This entry seeks the pressure at which Sc3GaO6 (R3) has an effective hole mass of 1.273 mₑ. A deviation of 0.020 mₑ is accepted. The runs use r2SCAN+D3(BJ)-ATM in the unnamed code. The permitted settings are 0, 5, 10 and 20 GPa. Runs at other settings are not possible.

A first calculation at 0 GPa yields 1.401 mₑ. The opening run used the extreme setting at one end. Its value lay above the target. The remaining candidates all lie on one side of it. Of these, 5 GPa comes next. It yields 1.280 mₑ. This is close enough to the target. No further runs are needed.